The target was a density of states near the Fermi level of 0.38 states/eV per atom, within 0.01 states/eV per atom. The candidates were 9 crystals of space group P3m1 that contain silicon. I calculated one at a time, with vdW-DF-C09 in SIESTA 5.4.2. Earlier calculations give the volume per atom for each candidate:

| candidate | volume per atom (Å³) |
|---|---|
| Si3Pb | 24.8 |
| NiIrRuSi6 | 14.7 |
| Si2Ge2SnC | 18.3 |
| Si3C | 14.8 |
| NiPtRuSi6 | 14.9 |
| Si3Ge2Sn2C3 | 16.5 |
| CoNiRuSi6 | 13.7 |
| NiPdRuSi6 | 14.8 |
| NiPtSi | 13.3 |

The choice follows a trend seen for crystals of space group P3m1 that contain silicon: where the volume per atom is larger, the density of states near the Fermi level is mostly lower.

I started with NiPtSi, which gave 0.43 states/eV per atom.

Too high. Next was NiPtRuSi6, with a larger volume per atom of 14.9 Å³. The result was 0.26 states/eV per atom.

The last two results, on a straight line, call for a volume per atom near 13.8 Å³. Among the remaining crystals, CoNiRuSi6 is closest with 13.7 Å³. Its result was 0.38 states/eV per atom.

This one fits, so I stopped here.